The aim is to identify the pressure for which Zr3HfO8 (P4/mmm) exhibits a lattice parameter a of 3.540 Å within 0.001 Å. The calculations employ PET-OMAD-S+D3(BJ) as implemented in UPET. Calculations could be carried out only at 0, 1.5, 3, 4.5 and 6 GPa.

An initial calculation at 0 GPa yields 3.555 Å. The current value is too high. As pressure usually shortens the lattice parameters, the appropriate next setting is 1.5 GPa, for which the calculation returned 3.549 Å. Moving further in the same direction, a run at 3 GPa is performed, giving 3.542 Å. The change was in the correct direction yet insufficient. Continuing to 6 GPa yields 3.530 Å. The results at 3 GPa and 6 GPa bracket the target. A run at the intermediate setting 4.5 GPa gives 3.536 Å. The search concludes without a suitable setting. Between the neighbouring settings 3 GPa and 4.5 GPa the result passes through the target of 3.540 Å, yet neither value is within the tolerance. Of the two, 3 GPa comes closest, with 3.542 Å, and a linear estimate places the target at roughly 3.5 GPa.